This section finds the share of Ba replaced by Sr at which Ba4BiSb (I4mm) has a density of 5.073 g/cm³, within 0.030 g/cm³. The runs use SevenNet-0 in SevenNet. The available runs are limited to 0, 25, 50 and 100 %.

At 25 %, the first run gives 5.255 g/cm³. This is above the target. A second run, at 100 %, is needed to find the direction. It gives 4.818 g/cm³.

A linear estimate from the last two runs puts the target near 56 %. The closest available setting is 50 %, which gives 5.093 g/cm³. With this, the target is reached. Three runs were needed in total.